## Identification of a crystal with a specified elastic constant C12 among crystals of space group P6/mmm that contain boron

The objective was an elastic constant C12 of 91 GPa, within 3 GPa, from one of 12 crystals of space group P6/mmm that contain boron. Candidates were calculated one after another in UPET 0.3.1 with PET-OMAD-S.

Earlier calculations had given the following values of formation energy for the candidates.

| candidate | formation energy (eV/atom) |
|---|---|
| ScB2 | -0.8949 |
| VB2 | -0.7964 |
| HfTa3B8 | -0.8136 |
| NbB2 | -0.7843 |
| MgSc3B8 | -0.6966 |
| Mg3ScB8 | -0.3163 |
| ScNbB4 | -0.9184 |
| NbMoB4 | -0.5485 |
| MgTi3B8 | -0.8632 |
| TiNbB4 | -0.9730 |
| TaB2 | -0.7194 |
| YZr3B8 | -0.9702 |

Previous results for crystals of space group P6/mmm that contain boron had shown that a higher formation energy was mostly accompanied by a higher elastic constant C12, and the next pick was based on this.

1. The search started with MgTi3B8, which gave 35 GPa.
2. Too low. The next candidate, NbMoB4, had a higher formation energy (-0.5485 eV/atom) and gave 106 GPa.
3. The value was above the target. MgSc3B8 followed, with a lower formation energy of -0.6966 eV/atom, and yielded 54 GPa.

The search ended without a match. Based on the results so far and the rule that guided the search, the wanted crystal was expected to have a formation energy between -0.6966 eV/atom and -0.5485 eV/atom, but none of the untried candidates fell in that range. The closest result was that of NbMoB4, at 106 GPa.